We look for the thickness of a hydrogen-capped film with (100) faces at which SiGe (Pmma) has a minimum direct gap of 0.976 eV, within 0.030 eV. The runs use PBE in VASP. Calculations exist for 4, 7.9, 11.9 and 15.8 Å and for no other settings.

The first run, at 4 Å, gives 2.166 eV. After a first run at the end of the range that came out too high, only one direction is left. 11.9 Å gives 1.079 eV. The last step went the right way but not far enough. The next run, at 15.8 Å, gives 0.993 eV. The result meets the tolerance. We stop here.